Exercise: which of 12 crystals of space group Pm-3m has a maximum zone-centre phonon frequency without LO shift of 495 cm⁻¹, within 20 cm⁻¹? The maximum zone-centre phonon frequency without LO shift is calculated with PBEsol in Quantum ESPRESSO 7.5, one candidate at a time.

Earlier calculations give the bulk modulus of each candidate. They are listed below.

```json
[
  {"candidate": "Sc3InN", "bulk modulus (GPa)": 115.3},
  {"candidate": "Mg3CdO4", "bulk modulus (GPa)": 153.2},
  {"candidate": "Sr3NCl3", "bulk modulus (GPa)": 46.8},
  {"candidate": "Sr3AsCl3", "bulk modulus (GPa)": 35.1},
  {"candidate": "Zr3HfCN3", "bulk modulus (GPa)": 267.0},
  {"candidate": "Sc3AlC", "bulk modulus (GPa)": 106.5},
  {"candidate": "Sc3InO", "bulk modulus (GPa)": 108.5},
  {"candidate": "Sr3CaSe4", "bulk modulus (GPa)": 47.0},
  {"candidate": "Sr3PCl3", "bulk modulus (GPa)": 37.3},
  {"candidate": "Ca3SnO", "bulk modulus (GPa)": 60.3},
  {"candidate": "V4C3N", "bulk modulus (GPa)": 333.4},
  {"candidate": "Mg3ZnO4", "bulk modulus (GPa)": 166.2}
]
```

What do earlier results tell us? For crystals of space group Pm-3m, the maximum zone-centre phonon frequency without LO shift is mostly higher when the bulk modulus is higher. We pick candidates with this in mind. Start with Sr3CaSe4. Its maximum zone-centre phonon frequency without LO shift is 161 cm⁻¹. The value falls short of the target. Next is Mg3ZnO4, with a higher bulk modulus, namely 166.2 GPa. The calculation gives 513 cm⁻¹. The search ends here, since this crystal is the one we looked for.